Question: which of the 10 crystals that contain tellurium has a Debye temperature of 404.03 K, within 7.00 K? I calculate the Debye temperature with PET-OMat-S in UPET, one candidate at a time. The mean atomic mass of each candidate, known before the search:

\begin{tabular}{lrr}
\hline
candidate & structure & mean atomic mass (u) \\
\hline
AlGa2In3Te6 & Cm & 106.37 \\
HgTe & wurtzite & 164.09 \\
ZnCo2Te4 & spinel & 99.09 \\
ZnCdTe2 & P3m1 & 108.25 \\
FeNiTe2 & P-3m1 & 92.43 \\
HfPdTe4 & P-3m1 & 132.55 \\
Al4CdAs4Te & R3m & 64.76 \\
CdAg2PbTeS3 & Cm & 94.89 \\
Mg5HgTe5S & Cm & 82.68 \\
Sr2MnTeO6 & C2/m & 45.38 \\
\hline
\end{tabular}

Earlier results for crystals that contain tellurium show that those with a higher mean atomic mass mostly have a lower Debye temperature. I use this to choose the next candidate. For HfPdTe4, the first candidate, the Debye temperature is 140.13 K. Too low. I switch to a lower mean atomic mass, choosing Sr2MnTeO6 at 45.38 u: 407.67 K. It matches 404.03 K within the tolerance, so this is the crystal I wanted.